## Finding the biaxial strain in the (001) plane at which Zr7C3N4 (C2/m) reaches a target density

At which biaxial strain in the (001) plane does the density of Zr7C3N4 (C2/m) come to 7.02 g/cm³, within 0.01 g/cm³? This was determined from MACE-MPA-0 calculations in MACE. Only the settings -1.6, -0.8, 0, +0.8 and +1.6 % are accessible in the present set of runs.

Our initial setting of -1.6 % gives 7.06 g/cm³. At this stage the result was too high. It is known that stretching a crystal usually lowers its density, so -0.8 % was chosen next, giving 6.99 g/cm³. No setting reached the target of 7.02 g/cm³. The neighbouring settings -1.6 % and -0.8 % bracket it, but neither result lies within the tolerance. The closest is -0.8 %, with 6.99 g/cm³, and linear interpolation between the two results places the target at about -1.14 %.